For SnPb2Te2Se (Cm), which biaxial strain in the (100) plane gives a density of 7.39 g/cm³, within 0.01 g/cm³? I find out by running MACE-MPA-0 calculations in MACE. I can only run the calculations at -2.25, -1.5, -0.75 and 0 %, so the answer must be picked from these settings.

At -2.25 %, the first result is 7.43 g/cm³.

The current result is too high. I use the fact that stretching a crystal usually lowers its density to choose the side, and run -1.5 %. The result is 7.39 g/cm³. This meets the target of 7.39 g/cm³ within the tolerance, and the search stops.